We search 8 crystals that contain nitrogen for one with an elastic constant C11 of 549.2 GPa, within 20.0 GPa, and calculate the elastic constant C11 with MACE-MPA-0 in MACE for one candidate at a time.

The candidates and their formation energies, known from earlier calculations, appear in the table.

| candidate | formation energy (eV/atom) |
|---|---|
| HfMo2N3 (P-3m1) | -0.64 |
| Sc2N (I4_1/amd) | -1.31 |
| ZrNbN (P3m1) | -1.03 |
| TiN (rock salt) | -1.78 |
| Ni3Sn2IN (R3m) | 0.04 |
| VN (rock salt) | -1.04 |
| KYMgN2 (P-4m2) | -0.62 |
| HfTi4Al2N7 (R3m) | -1.56 |

Among crystals that contain nitrogen, a higher formation energy mostly goes with a lower elastic constant C11, according to earlier results. The search uses this to pick candidates.

First we calculate HfTi4Al2N7 and obtain 392.8 GPa. We are below the target and move to a lower formation energy: TiN, at -1.78 eV/atom, yields 542.7 GPa. With this result the crystal matches 549.2 GPa, and the search stops after two runs.